# Tuning the volume per atom of SiGe (P3m1) by strain along [11-20] under uniaxial stress

At which strain along [11-20] under uniaxial stress does the volume per atom of SiGe (P3m1) reach 22.42 Å³, within 0.02 Å³? This was determined by PET-OMat-S calculations in UPET. The available settings are limited to 0, +1.2, +2.4 and +3.6 %.

The value obtained at +2.4 %, the starting point, is 22.26 Å³. The result up to this point is too low. Given that stretching a crystal usually gives it more volume, the setting +3.6 % is taken next, and it gives 22.41 Å³. This result is close enough to the target, within the stated tolerance, and the search ends at this point.